Finding a wanted band gap among crystals of space group R3

Among 15 crystals of space group R3, I wanted to find one with a band gap of 1.812 eV, allowing 0.100 eV. Rather than calculating all of them, I computed the band gap with PBE+D3(BJ) in GPAW for one candidate after another. Earlier calculations provide the volume per atom of every candidate, and I collect them here.

```
candidate  volume per atom (Å³)
ZnGeBr6                   27.63
Pt3Se4S2                  18.89
YScCl6                    27.47
Li2NbPS6                  19.46
HfTaVSe6                  21.58
TiPbCl6                   27.20
TaSbH2S6                  17.52
YSbI6                     40.93
Li3SI                     20.05
Bi3SbI12                  41.75
BiSb3I12                  40.82
MgGeBr6                   28.32
Pt3Se5S                   19.36
SbAsI6                    38.32
SnPbBr6                   34.03
```

My choice is guided by earlier results for crystals of space group R3, in which those with a larger volume per atom mostly also show a larger band gap.

For Pt3Se4S2, the first candidate, I obtain 0.000 eV. Too low. The next choice is therefore SnPbBr6, with a larger volume per atom of 34.03 Å³. Its result is 1.577 eV. The straight line through the previous two points meets the target at a volume per atom near 36.29 Å³. I chose SbAsI6, at 38.32 Å³, as the nearest remaining candidate and found 1.881 eV. With this, I have found the crystal sought. The search took three runs.